The question was which of 14 crystals of space group P3_121 that contain oxygen reaches a band gap of 4.3 eV within 0.2 eV, and we answered it by calculating one candidate at a time with HSE06@PBE in GPAW. Each structure was first relaxed with r2SCAN, and these calculations started from the result.

For each candidate the mean atomic mass was known beforehand, as the table shows.

```
candidate	mean atomic mass (u)
SiO2	20.0
InAsO4	42.3
BPO4	17.6
HfO2	70.2
AlSbO4	35.5
ZrO2	41.1
InPO4	35.0
BNO4	14.8
AlAsO4	27.7
AlPO4	20.3
InNO4	32.1
InSbO4	50.1
AlNO4	17.5
BAsO4	25.0
```

Among crystals of space group P3_121 that contain oxygen, a higher mean atomic mass has mostly gone with a smaller band gap in earlier results, and this guides which candidate to try.

1. The first candidate is SiO2, whose band gap comes out as 7.8 eV.
2. The result exceeds the target, so the next choice was InSbO4, with its higher mean atomic mass of 50.1 u. It gives 3.4 eV.
3. The last two results, taken on a straight line, call for a mean atomic mass near 43.9 u, and the best match remaining, InAsO4 with 42.3 u, gives 4.2 eV.

The result falls within the tolerance, so this is the crystal the search was looking for.